SrTe (rock salt): matching a target Poisson's ratio by varying the share of Te replaced by Se

We searched for the share of Te replaced by Se that gave SrTe (rock salt) a Poisson's ratio of 0.246, within 0.001. The calculations used PBEsol in VASP. The available settings were 0, 25, 50, 75 and 100 %. No others could be used.

First we tried 50 %. That gave 0.241.

That was too low. One run did not show which way to go, so we tried 25 %. It gave 0.244.

Fitting a straight line to the last two points gave about 8 %. At 0 %, the nearest available setting, the value was 0.246.

This was within the tolerance. The search stopped.